We sought the strain along [100] under uniaxial stress at which the volume per atom of Y2Sc2AlN5 (Cm) reached 11.888 Å³ to within 0.010 Å³, using PBEsol calculations in VASP 6.6.1. The search was limited to the settings for which runs were possible, namely -3.6, -2.4, -1.2 and 0 %.

Starting at 0 %, we obtained 12.099 Å³. So far the value had been too high. As stretching a crystal usually gives it more volume, the search continued at -1.2 %, where the result was 12.027 Å³. Following a straight line through the previous two runs to about -3.5 %, we ran at the nearest setting, -3.6 %, and obtained 11.893 Å³. The value was within the tolerance, which ended the search.